The mean nearest-neighbour distance as a search criterion across crystals that contain nickel

The goal is a mean nearest-neighbour distance of 2.71 Å, within 0.02 Å. We test 11 crystals that contain nickel one by one, using PET-OMat-S in UPET.

The mean atomic mass is known for every candidate. It is listed below.

| candidate | structure | mean atomic mass (u) |
|---|---|---|
| FeCoNiPb | F-43m | 95.17 |
| NiPdPt2Ir4Si8 | Cm | 96.80 |
| NiIr3 | P4/mmm | 158.84 |
| NiIr7 | C2/m | 175.53 |
| LiNiO2 | R-3m | 24.41 |
| Mg3NiO4 | Pm-3m | 24.45 |
| Ni2AsI | P-6m2 | 79.80 |
| MnFeNiPt | P4mm | 91.14 |
| Ni3PdPt2SiGe2 | Pm | 94.00 |
| YNi2Pt3 | Cmmm | 131.92 |
| Fe2CoNi2Pt3 | R3m | 109.16 |

This trend holds for crystals that contain nickel in earlier results: a higher mean atomic mass mostly means a larger mean nearest-neighbour distance. It guides the next choice.

1. The search begins with Ni2AsI, which gives 2.51 Å.
2. Since this is too low, a crystal with a higher mean atomic mass is taken next: YNi2Pt3, with a mean atomic mass of 131.92 u, which gives 2.62 Å.
3. A straight line gives about 174.56 u for the mean atomic mass. Among the remaining crystals, NiIr7 (175.53 u) is nearest. The result is 2.70 Å.

This crystal is the one sought, and the search stops.